Among 12 crystals that contain cobalt, which one reaches a maximum atomic spin moment of 1.0 μB within 0.1 μB? PW91 calculations in VASP 6.6.1 test one candidate at a time. The density of states near the Fermi level of each candidate is known from earlier calculations and is listed below.

```
candidate  structure  DOS within 0.2 eV of the Fermi level (states/eV per atom)
CoRh       CsCl type                                                       1.62
TaAlCo2       P4/mmm                                                       0.84
MnAl2Co       P4/mmm                                                       0.66
CoPd         WC type                                                       1.11
NbAlCo2       P4/mmm                                                       0.88
Co3Pd         P4/mmm                                                       1.22
CaCoO2        P4/mmm                                                       0.81
TiAlCo2       P4/mmm                                                       0.66
VCo2Si       Heusler                                                       1.07
Co2AgRh         P3m1                                                       0.82
CoRh            R-3m                                                       1.58
CoPd            R-3m                                                       1.18
```

Among crystals that contain cobalt, a higher density of states near the Fermi level has mostly gone with a larger maximum atomic spin moment in earlier results, and the search uses this as a guide. Starting with NbAlCo2, the result is 0.7 μB. Too low, so the search moves to a higher density of states near the Fermi level. The choice is VCo2Si, with 1.07 states/eV per atom, which gives 1.0 μB. This crystal meets the target of 1.0 μB within the tolerance and is the one that was looked for.